This page records a search for the share of Cu replaced by Ag that brings the bulk modulus of Cu2O (Pn-3m) to 72.2 GPa (tolerance 0.6 GPa), using MACE-MPA-0 in MACE. Runs are possible at 0, 25, 50, 75 and 100 % and at no other settings.

I began with 100 % and got 60.7 GPa. The next run uses 75 % and gives 64.4 GPa. I chose it because the first run, made at the extreme setting, gave a result that was too low, so only settings on one side were left.

Drawing a straight line through the last two results puts the target near 22 %. So next is 25 %, giving 71.8 GPa. That is close enough to 72.2 GPa, so I ended the search here.